The task: find which of 9 crystals of space group R3 reaches a mean nearest-neighbour distance of 1.962 Å, within 0.020 Å, calculating one candidate at a time with PBEsol in VASP.

Known values of mean atomic mass for the candidates:

| candidate | mean atomic mass (u) |
|---|---|
| YAlGa2O6 | 35.13 |
| Y4AlGaN6 | 44.70 |
| Ti2CdSnO6 | 42.28 |
| Sc2Al5InO12 | 26.58 |
| ZnCdSi2S6 | 42.63 |
| SrSiP | 48.89 |
| TiNi4Si3 | 45.86 |
| Ti2GaCuS6 | 42.14 |
| GaInO3 | 46.51 |

In earlier results for crystals of space group R3, mean atomic mass and mean nearest-neighbour distance mostly rise together, a higher mean atomic mass coming with a larger mean nearest-neighbour distance. The next candidate is chosen accordingly. First comes SrSiP, which gives 2.614 Å. This is above the target. A candidate with a lower mean atomic mass should help, and YAlGa2O6 has one, at 35.13 u. Its result is 1.953 Å. This is the crystal that was looked for, and the search ends.